How the share of Sn replaced by Si controls the lattice parameter a of Sn4Se7S (C2)

We want to know the share of Sn replaced by Si for which the lattice parameter a of Sn4Se7S (C2) comes to 11.2012 Å within 0.0600 Å. Calculations with r2SCAN, carried out in the unnamed plane-wave code, will tell us. You are limited to the settings 0, 25, 50, 75 and 100 %, and no runs can be made at values in between.

We begin with a run at 25 %, which gives 11.6594 Å. This is too high, and from a single run we cannot tell which way to go, so we make a second run at 50 %. It gives 11.3163 Å. The last step went in the right direction but not far enough, so we go on to 75 %, which gives 11.0413 Å. Since 50 % and 75 % are neighbouring settings and neither of their results comes within the tolerance of the target, there is nothing left to try, even though the target of 11.2012 Å lies between them. We therefore record 50 %, with 11.3163 Å, as the closest setting, and note that linear interpolation puts the target at about 60 %.